Among 13 crystals that contain vanadium, I searched for one whose maximum zone-centre phonon frequency without LO shift is 806.89 cm⁻¹ to within 20.00 cm⁻¹. Each candidate was calculated separately with PBEsol in the unnamed code. The volume per atom of each candidate is known from earlier calculations and is listed below.

| candidate | volume per atom (Å³) |
|---|---|
| TaVIr (Pnma) | 15.366 |
| VB (Cmcm) | 8.852 |
| K2NbVO6 (Pm) | 13.823 |
| Ti2VC3 (I4/mmm) | 9.477 |
| Nb3VCN3 (P3m1) | 10.264 |
| Nb2VCN2 (I4mm) | 10.099 |
| VIrRuGe (P4mm) | 13.559 |
| TaV2Ge6 (C222) | 14.804 |
| V5Ru (Cmmm) | 12.900 |
| HfVMoC2 (R3m) | 11.803 |
| V6SnSb (Pm-3) | 14.578 |
| VMoC2 (R3m) | 11.809 |
| TaV2CN2 (P3m1) | 9.378 |

Earlier results for crystals that contain vanadium link the two properties: a larger volume per atom mostly means a lower maximum zone-centre phonon frequency without LO shift. I pick the candidate accordingly.

1. Starting candidate: TaV2CN2, result 718.81 cm⁻¹.
2. To bring the value up, I picked VB, with a smaller volume per atom (8.852 Å³), and got 799.67 cm⁻¹.

With this result inside the tolerance, I have found the crystal, after two runs.